The question was at which volume per atom the pressure of SrTe (rock salt) comes to 0.1 GPa, within 0.1 GPa. We answered it with LDA calculations in the unnamed plane-wave code. The accessible settings are restricted to 34.759, 35.168, 36.265 and 37.685 Å³.

The starting point was 36.265 Å³, which gave -1.5 GPa. So far the result is too low. It is known that a smaller volume means a higher pressure. The search therefore moves to 34.759 Å³. There the value is 0.0 GPa. This meets the tolerance. In total, the search required two runs.